I search 8 crystals that contain indium for a volume per atom of 27.6 Å³, allowing 0.6 Å³. One candidate at a time, I compute the volume per atom with PET-OMAD-S in UPET 0.3.1. Below is the mean atomic mass of every candidate, known before the search.

| candidate | mean atomic mass (u) |
|---|---|
| VInFe2 (Heusler) | 69.36 |
| Ga2In5As7 (R3m) | 88.43 |
| Na2InPb (F-43m) | 92.00 |
| Li4In2SbAs (Pmma) | 56.76 |
| AlInP2 (F-43m) | 50.94 |
| InBSbN (P3m1) | 65.35 |
| Sr2InTlHg4 (R-3m) | 162.10 |
| Sc2InN3 (Immm) | 41.13 |

In earlier results for crystals that contain indium, the volume per atom is mostly larger when the mean atomic mass is higher. This tells me which candidate to try. My first choice is Ga2In5As7, which gives 26.7 Å³. Since that falls short, I pick Na2InPb, with the higher mean atomic mass of 92.00 u. Its result is 27.2 Å³. The result is within the tolerance, so this is the crystal I wanted.